For Sc2InN3 (Pmmm), the lattice parameter a depends on share of Sc replaced by Y. The aim is a value of 3.26 Å, within 0.01 Å. The calculations are done with PBEsol in VASP. The settings at which a calculation may be performed are restricted to 0, 25, 50, 75 and 100 %.

At 50 %, the first run yields 3.30 Å. The value is too high. With one run, the direction is open. A second run at 0 % yields 3.21 Å. The last two runs give a straight line. That line hits the target at roughly 28 %. So the next run is at 25 %. It yields 3.26 Å. This is within the tolerance. The search ends here.

The next table gathers the runs. Each row is one run, in the order it was made.

```json
[
  {"share replaced (%)": 50, "a (Å)": 3.30},
  {"share replaced (%)": 0, "a (Å)": 3.21},
  {"share replaced (%)": 25, "a (Å)": 3.26}
]
```